**Finding the biaxial strain in the (111) plane that gives Si3Ge4Sn (P-43m) a chosen minimum direct gap**

In this search, the setting that changes is the biaxial strain in the (111) plane, and the goal is a minimum direct gap of 0.253 eV for Si3Ge4Sn (P-43m), within 0.010 eV. All runs use r2SCAN+rVV10 in VASP 6.6.1. The atomic positions and cell shapes come from an earlier relaxation with PBEsol, a different method from the one used for the values themselves. The calculations can only be carried out at a fixed set of settings, namely -2.25, -1.5, -0.75 and 0 %.

The first run, at 0 %, gives 0.479 eV.

The first run already used a setting at one end of the available range, and its result came out too high. That leaves only settings on one side to try, so the next run uses -1.5 %. It gives 0.354 eV.

Drawing a straight line through the two most recent results points to about -2.71 %. We take the closest setting, -2.25 %, and get 0.258 eV.

With this, the target of 0.253 eV is met within the tolerance, and no further runs are needed.